## Identifying, among films that contain arsenic, a crystal with a specified ionisation energy

Among 11 films that contain arsenic, a crystal is sought with an ionisation energy of 5.276 eV, within a tolerance of 0.020 eV. The ionisation energy of each candidate is calculated in turn with PBEsol, using SIESTA.

Previous calculations supply the following values of the band gap for the candidates.

```
candidate           crystal structure                     film  band gap (eV)
AlGa2SbAs2(11-20)                P3m1                    8.2 Å          0.844
In4As2PN(11-20)                   R3m                    4.1 Å          1.660
Al3Ga2SbAs4(11-20)                R3m                    4.1 Å          1.687
Ga3As2P(010)                     Imm2                    5.9 Å          0.288
AlB4As5(11-20)                    R3m                    7.0 Å          0.528
Ga5As2P3(110)                       –  10 Å, As at the surface          0.769
GaInBiAs(11-20)                  P3m1                    6.5 Å          0.514
Ga2InSbAs2(11-20)                P3m1                    6.4 Å          0.302
CsAsF6(11-20)                     R-3                    3.7 Å          5.002
AlGa4SbAs4(010)                    Cm                    8.1 Å          0.937
Ga3SbAs2(11-20)                  P3m1                    6.2 Å          0.145
```

Earlier results for films that contain arsenic show that those with a larger band gap mostly have a higher ionisation energy, and this guides the choice of candidates. The search begins with Ga2InSbAs2(11-20), whose ionisation energy is calculated to be 4.833 eV. Being too low, this value points to a crystal with a larger band gap. AlGa2SbAs2(11-20), with 0.844 eV, is calculated next and gives 4.832 eV. Against the expected tendency, AlGa2SbAs2(11-20) lies further from the target than before. The band gap evidently does not determine the outcome on its own, and the search proceeds. Since the value falls short of the target, the next candidate should have a larger band gap. The choice falls on In4As2PN(11-20) (1.660 eV), which gives 5.283 eV. With this value, the crystal meets the target of 5.276 eV and the search is complete after three runs.